Picking one of the crystals of space group P2/m by its minimum optical phonon frequency

Using LDA in the unnamed plane-wave code, I went through 9 crystals of space group P2/m one at a time to find one with a minimum optical phonon frequency of 184.14 cm⁻¹, allowing 5.00 cm⁻¹.

Earlier calculations had given the mean nearest-neighbour distance for every candidate, listed below.

```
candidate,mean nearest-neighbour distance (Å)
FeRuTe4,2.5246
LiAg2,2.6683
MnRhP4,2.2323
FeRuS4,2.2188
Al5Ag,2.7841
FeRuSe4,2.3437
CoPdTe4,2.5322
CoNi2RuSi8,2.3003
GePb3,2.9521
```

In earlier results for crystals of space group P2/m, the minimum optical phonon frequency was mostly lower when the mean nearest-neighbour distance was larger, which I used to pick the next candidate.

1. The first candidate was FeRuTe4, and its minimum optical phonon frequency came out as 108.63 cm⁻¹.
2. Since the value was too low, I went for FeRuS4, with a smaller mean nearest-neighbour distance of 2.2188 Å. It came out at 185.81 cm⁻¹.

That was within the tolerance of the target, so this crystal was the one I was looking for.